We want to find the pressure at which Al2GaInN4 (I-4) has a density of 5.38 g/cm³, allowing 0.01 g/cm³ either way. Each run is a calculation with PET-OMAD-S in UPET. Runs are available at 0, 2.5, 5, 7.5 and 10 GPa and at no other settings.

We start at 2.5 GPa and get 5.25 g/cm³.

The result is too low, and pressure raises the density. Following that, we choose 7.5 GPa for the next run and obtain 5.38 g/cm³. That result is close enough to 5.38 g/cm³, and we can stop.